The task is to find the strain along [0001] under uniaxial stress at which LiMg2 (P6_3/mmc) has a transverse strain of 0.27 %, to within 0.02 %. Calculations with PBE, performed in VASP, provide the answer. Only the settings -2, -1, +1 and +2 % can be used in the calculations.

A first calculation is made at +2 %. The result is -0.12 %. Because the current value is too low and a crystal that is stretched in one direction usually shrinks across it, the setting is moved accordingly. The run at +1 % gives -0.08 %.

The direction is correct, yet the step was too small. We proceed to -2 % and obtain 0.27 %. This agrees with the target of 0.27 % within the tolerance, which concludes the search after three runs.